Using Quantum ESPRESSO with PBEsol, we determined which biaxial strain in the (0001) plane brings the strain normal to the plane of ScAlN2 (R-3m) to 0.32 %, allowing a deviation of 0.06 %. Runs are available at -1.6, -0.8, +0.8 and +1.6 % and at no other settings.

At −1.6 %, the calculated value is 0.60 %. The value obtained so far is too high. Since a crystal that is stretched in a plane usually gets thinner across it, the next run was made at −0.8 %, which gives 0.30 %. This lies within the tolerance, and the search ends here.